The mean nearest-neighbour distance of InN (wurtzite) is to be brought to 2.110 Å, within 0.001 Å, by varying the thickness of a film with (11-20) faces. Each run is a PBEsol calculation in Quantum ESPRESSO. The accessible settings are limited to 5.3, 7.1, 8.8 and 10.6 Å.

A first run at 10.6 Å yields 2.112 Å. With the first run at the edge of the range already too high, the remaining candidates all lie on one side. The next is 8.8 Å, with 2.110 Å. This matches the target of 2.110 Å within the tolerance, so the search ends after two runs.